The task is to find the pressure that brings the minimum direct gap of GeC (wurtzite) to 3.10 eV, within 0.01 eV. Each run uses TPSS in VASP. Only the settings 0, 1.5, 3 and 4.5 GPa are available for this search.

Starting at 0 GPa, the calculation gives 2.99 eV. The first result, from a setting at the end of the range, lies below the target. The remaining settings all lie on one side, and the search picks 3 GPa from them. This run returns 3.10 eV. This lies within the tolerance, so the search stops here.